Task: among 9 films with (110) faces, identify one whose ionisation energy is 6.766 eV to within 0.080 eV. The ionisation energy is obtained with r2SCAN calculations in GPAW, one crystal at a time. The geometries used here come from relaxations with LDA.

Earlier calculations give the band gap of each candidate, listed below.

| candidate | crystal structure | film | band gap (eV) |
|---|---|---|---|
| Ta2O5(110) | Cmmm | 11.0 Å | 2.887 |
| MgO(110) | – | 8 Å, Mg at the surface | 3.528 |
| Ga3In2N5(110) | – | 8 Å, In at the surface | 0.283 |
| Mg3Cd2O5(110) | – | 8 Å, Cd at the surface | 1.315 |
| GaN(110) | – | 8 Å, Ga at the surface | 2.111 |
| ZnSe(110) | zinc blende | 11.8 Å | 2.442 |
| GaAs(110) | Pa-3 | 9.7 Å | 0.650 |
| GaCuSe2(110) | I-42d | 7.8 Å | 1.494 |
| SiO2(110) | rutile | 14.7 Å | 4.766 |

In earlier results for films with (110) faces, the band gap and ionisation energy mostly rise together, a larger band gap going with a higher ionisation energy. This shapes the choice.

We begin with SiO2(110), which gives 8.204 eV.

The result is too high, so a crystal with a smaller band gap comes next: Ta2O5(110), with a band gap of 2.887 eV. It gives 6.780 eV.

That matches the target within the tolerance, and the search is complete after two runs.